I search 11 crystals of space group P4/mmm that contain oxygen for a density of 8.968 g/cm³ ± 0.200 g/cm³, calculating one candidate after another with MACE-MPA-0 in MACE. Each candidate's mean atomic mass is known in advance. The table gives it.

| candidate | mean atomic mass (u) |
|---|---|
| LiZr2PO6 | 31.6 |
| LiHgO | 74.5 |
| HfAl2GeO6 | 40.1 |
| CuHgPb2O4 | 92.8 |
| Mg2TiSnO6 | 31.1 |
| TaAlGe2O6 | 44.9 |
| Ti2GaCuO6 | 32.5 |
| LaTiSO2 | 50.2 |
| Ti2AlAgO6 | 32.7 |
| LuBi2ClO4 | 86.5 |
| BaSrGe2O6 | 46.6 |

For crystals of space group P4/mmm that contain oxygen, earlier results show mean atomic mass and density mostly rising together: a higher mean atomic mass usually means a higher density. I pick candidates accordingly.

1. Starting with Mg2TiSnO6, I obtain 4.232 g/cm³.
2. Below the target, so the next candidate should have a higher mean atomic mass. LuBi2ClO4, at 86.5 u, gives 8.522 g/cm³.
3. The linear estimate from the last two runs is a mean atomic mass near 92.3 u. The closest remaining candidate is CuHgPb2O4, at 92.8 u. It gives 9.031 g/cm³.

This is the crystal I was looking for, so the search ends here.